The lattice parameter a of BaSi2 (CdI2 type) is to be brought to 4.021 Å (tolerance 0.002 Å) by varying the share of Ba replaced by Na. Each run uses PBEsol in the unnamed plane-wave code. Settings that can be run are limited to 0, 5.56, 11.11 and 16.67 %.

Starting at 11.11 %, the result is 4.006 Å.

Too low. One run does not show which way to go, so a second run at 5.56 %: 4.020 Å.

That meets the target 4.021 Å within tolerance. Search stopped after two runs.